At which pressure does the volume per atom of PtWSe4 (P2/m) come to 22.347 Å³, within 0.040 Å³? We answer this with rVV10 calculations in the unnamed code. Calculations are available only at 0, 0.5, 1 and 1.5 GPa.

A first run at 0 GPa returns 22.593 Å³.

The value so far is too high. Since pressure lowers the volume per atom, the next run used 1 GPa, which gave 22.092 Å³.

From the last two runs, a linear estimate puts the target at about 0.49 GPa. The closest available setting is 0.5 GPa, which gives 22.328 Å³.

With this, the search for 22.347 Å³ is complete after three runs.

The table below lists every run described above, in chronological order.

| pressure (GPa) | volume per atom (Å³) |
|---|---|
| 0 | 22.593 |
| 1 | 22.092 |
| 0.5 | 22.328 |